The search covers 12 crystals that contain zirconium. The target is a minimum direct gap of 2.22 eV with a tolerance of 0.10 eV, and each candidate is calculated singly with optB88-vdW in SIESTA. The starting point is the mean nearest-neighbour distance of each candidate, taken from earlier calculations. The table lists them.

<table>
<tr><th>candidate</th><th>structure</th><th>mean nearest-neighbour distance (Å)</th></tr>
<tr><td>ZrS2</td><td>CdI2 type</td><td>2.58</td></tr>
<tr><td>Y2ZrPbO6</td><td>R32</td><td>2.13</td></tr>
<tr><td>Zr4Se3S5</td><td>Pm</td><td>2.57</td></tr>
<tr><td>ZrSnN2Cl2</td><td>C2/m</td><td>2.35</td></tr>
<tr><td>ZrS2</td><td>P6_3mc</td><td>2.58</td></tr>
<tr><td>KSrZrNbO6</td><td>F-43m</td><td>2.19</td></tr>
<tr><td>ZrHfTi2O8</td><td>I-4</td><td>1.91</td></tr>
<tr><td>Ba2ZrTiO6</td><td>Fm-3m</td><td>2.19</td></tr>
<tr><td>ZrHfO4</td><td>P-4m2</td><td>2.08</td></tr>
<tr><td>ZrHf3O8</td><td>P-4m2</td><td>2.08</td></tr>
<tr><td>Rb2Zr2O5</td><td>P4/mmm</td><td>2.25</td></tr>
<tr><td>KScZr2O6</td><td>P4/mmm</td><td>2.20</td></tr>
</table>

Earlier results for crystals that contain zirconium show that the mean nearest-neighbour distance and the minimum direct gap mostly move in opposite directions. This trend guides the choice of candidates.

1. First, ZrHf3O8 is examined. Its minimum direct gap is 4.22 eV.
2. Too high a value calls for a larger mean nearest-neighbour distance. The candidate ZrSnN2Cl2, with 2.35 Å, is calculated next and gives 1.37 eV.
3. Fitting a straight line through the last two results points to a mean nearest-neighbour distance of about 2.27 Å. Rb2Zr2O5 is the closest candidate left, at 2.25 Å, and gives 1.81 eV.
4. The result is below the target. Moving to a smaller mean nearest-neighbour distance leads to KSrZrNbO6, whose mean nearest-neighbour distance is 2.19 Å. The calculation gives 2.24 eV.

This crystal is therefore the one sought, and the search ends.